For Sb2Te2Se (R-3m), runs with vdW-DF-C09 in SIESTA 5.4.2 search for the biaxial strain in the (0001) plane that brings the density to 6.18 g/cm³, within 0.01 g/cm³. At settings other than -1.6, -0.8, 0, +0.8 and +1.6 %, no runs can be done.

A first calculation at 0 % returns 6.20 g/cm³.

It is known that stretching a crystal usually lowers its density. With the current value too high, that points to +0.8 %, and the run there gives 6.18 g/cm³. The target of 6.18 g/cm³ is met within the tolerance, and the search is complete after two runs.